Worked exercise: using PBEsol in GPAW 26.7.0, determine the pressure for which the band gap of SnSiO4 (F-43m) equals 2.972 eV to within 0.009 eV. It should be borne in mind that the computations are limited to 0, 0.5, 1, 1.5 and 2 GPa.

A first calculation at 0.5 GPa yields 3.021 eV.
This is too high, and a single run cannot tell us which way to go, so a second run is made at 1.5 GPa. It gives 3.113 eV.
A straight line through the last two runs reaches the target at about -0.03 GPa. The nearest available setting is 0 GPa, which gives 2.972 eV.
So 0 GPa is the answer, since it gives 2.972 eV. This took three runs.